## The maximum atomic spin moment of crystals of space group P-6m2: locating a match

Among 11 crystals of space group P-6m2, which one has a maximum atomic spin moment of 2.7 μB (within 0.2 μB)? We compute candidates singly with r2SCAN in the unnamed code.

We start from the volume per atom of the candidates, which earlier calculations provide and the following table shows.

<table>
<tr><th>candidate</th><th>volume per atom (Å³)</th></tr>
<tr><td>EuAlGe</td><td>23.5</td></tr>
<tr><td>MgCuO2</td><td>10.8</td></tr>
<tr><td>VTl2CS</td><td>20.4</td></tr>
<tr><td>Th2Co3Au</td><td>20.1</td></tr>
<tr><td>Mg4ZnNi3O8</td><td>11.0</td></tr>
<tr><td>NbVC2</td><td>11.9</td></tr>
<tr><td>Ca3VAs2C</td><td>22.5</td></tr>
<tr><td>MgNiO2</td><td>10.8</td></tr>
<tr><td>CoPdRu2Si2</td><td>12.8</td></tr>
<tr><td>Eu3BiP</td><td>39.8</td></tr>
<tr><td>NiAu2Pt</td><td>15.4</td></tr>
</table>

To choose candidates, we use a trend from earlier results: among crystals of space group P-6m2, a larger volume per atom mostly comes with a larger maximum atomic spin moment.

VTl2CS comes first. Its maximum atomic spin moment is 1.1 μB. The result falls short of the target. Next comes Ca3VAs2C, whose volume per atom is larger at 22.5 Å³, and it yields 1.8 μB. Fitting a straight line to the last two results places the target at a volume per atom of about 25.2 Å³. EuAlGe, at 23.5 Å³, is the closest of those left, and its result is 6.9 μB. The search uses three runs in total. Its results and its guiding rule narrow the volume per atom down to the range between 22.5 Å³ and 23.5 Å³. The list of untried candidates contains nothing in that range, so we end the search with Ca3VAs2C as the closest case, at 1.8 μB.